# Finding the biaxial strain in the (001) plane that gives Pt4Si3Ge (Pm) a chosen density

This search looks for the biaxial strain in the (001) plane that gives Pt4Si3Ge (Pm) a density of 12.59 g/cm³ ± 0.04 g/cm³. The runs are made with r2SCAN in VASP. The available settings are limited to -3, -1.5, 0, +1.5 and +3 %.

The first run, at -3 %, gives 12.99 g/cm³.
So far the value is too high. It is known that stretching a crystal usually lowers its density. This points to -1.5 % as the next setting. The result is 12.80 g/cm³.
A straight line through the last two runs reaches the target near +0.2 %. The nearest available setting is 0 %, which gives 12.60 g/cm³.
This lies within the tolerance. The search ends after three runs.